### Biaxial strain in the (001) plane needed for the target maximum zone-centre phonon frequency without LO shift of ZrPtSi (Pnma)

Using MACE-MPA-0 in MACE, we search for the biaxial strain in the (001) plane at which the maximum zone-centre phonon frequency without LO shift of ZrPtSi (Pnma) equals 348.4 cm⁻¹ within 2.0 cm⁻¹. At present, runs can be done only at -3, -1.5, 0, +1.5 and +3 %.

At 0 %, the first run gives 334.7 cm⁻¹. The value is too low. With one run the direction is unknown, so we try +3 %, which gives 317.1 cm⁻¹. A straight line through the last two results meets the target at about −2.3 %, so we run at the nearest available setting, −3 %, and get 363.1 cm⁻¹. A straight line through the last two runs reaches the target at about −1.1 %. The nearest available setting, −1.5 %, gives 347.3 cm⁻¹. The result meets the target of 348.4 cm⁻¹ within tolerance, and the search is complete.

Runs to date, in order of execution:

```
strain (%)  max. phonon at Γ, no LO shift (cm⁻¹)
0                                          334.7
3                                          317.1
−3                                         363.1
−1.5                                       347.3
```